## Identification of a crystal of prescribed Debye temperature among crystals of space group Pa-3

The question is which of 12 crystals of space group Pa-3 has a Debye temperature of 469 K, within 10 K. Candidates were calculated one after another with MACE-MPA-0 using MACE 0.3.16.

For each candidate, the mean nearest-neighbour distance is known from previous calculations and is shown in the table below.

<table>
<tr><th>candidate</th><th>mean nearest-neighbour distance (Å)</th></tr>
<tr><td>PtP2</td><td>2.27</td></tr>
<tr><td>IrO2</td><td>2.03</td></tr>
<tr><td>MoP2</td><td>2.31</td></tr>
<tr><td>CoSb2</td><td>2.57</td></tr>
<tr><td>AlAs</td><td>2.45</td></tr>
<tr><td>NbO2</td><td>2.10</td></tr>
<tr><td>HfO2</td><td>2.11</td></tr>
<tr><td>AlP</td><td>2.33</td></tr>
<tr><td>PtSb2</td><td>2.72</td></tr>
<tr><td>PdSe2</td><td>2.50</td></tr>
<tr><td>PtSe2</td><td>2.57</td></tr>
<tr><td>SnP2</td><td>2.33</td></tr>
</table>

Among crystals of space group Pa-3, a larger mean nearest-neighbour distance has been found in earlier results to go mostly with a lower Debye temperature, and the choice of candidates was guided accordingly.

The first candidate is MoP2, whose Debye temperature was calculated as 207 K.

As the value fell short of the target, IrO2, whose mean nearest-neighbour distance is smaller at 2.03 Å, was calculated next and gave 482 K.

According to a linear estimate, a mean nearest-neighbour distance of about 2.04 Å is required. The nearest candidate left is NbO2, at 2.10 Å, which gave 467 K.

The search was accordingly concluded, this crystal being the one that was looked for.